The question is which of 8 crystals of space group P-6m2 that contain bromine has a density of states near the Fermi level of 0.272 states/eV per atom, within 0.020 states/eV per atom. The density of states near the Fermi level is calculated with PBEsol in Quantum ESPRESSO, one candidate at a time. Earlier calculations supply the mean nearest-neighbour distance of the candidates, which the table below collects.

\begin{tabular}{lr}
\hline
candidate & mean nearest-neighbour distance (Å) \\
\hline
Ni2AsBr & 2.4474 \\
Ni2PBr & 2.3658 \\
ScV2BrN2 & 2.0873 \\
Co2PBr & 2.3158 \\
Fe2AsBr & 2.4064 \\
Ni2BrN & 2.2026 \\
Ni2SbBr & 2.5671 \\
Cd2AsBr & 2.8386 \\
\hline
\end{tabular}

For crystals of space group P-6m2 that contain bromine, earlier results show that a larger mean nearest-neighbour distance mostly goes with a lower density of states near the Fermi level, and this guides the choice.

For Co2PBr, the first candidate, the density of states near the Fermi level comes out as 0.510 states/eV per atom. Since the result is too high, Ni2SbBr is taken next, with its larger mean nearest-neighbour distance of 2.5671 Å. It gives 0.479 states/eV per atom. Too high. Moving to a larger mean nearest-neighbour distance, the next candidate is Cd2AsBr (2.8386 Å), which gives 0.276 states/eV per atom. This crystal is therefore the one sought, found after three runs.